The question is at which strain along [0001] under uniaxial stress the volume per atom of YSc3O6 (R3) comes to 12.664 Å³, within 0.010 Å³. It is settled by PBEsol calculations run in VASP 6.6.1. We can run at 0, +0.8, +1.6 and +2.4 %, nothing in between.

Run one is at 0 % and gives 12.524 Å³.

Stretching a crystal usually gives it more volume. With the current value too low, that points to +1.6 %, which gives 12.663 Å³.

This is within the tolerance, so the search ends.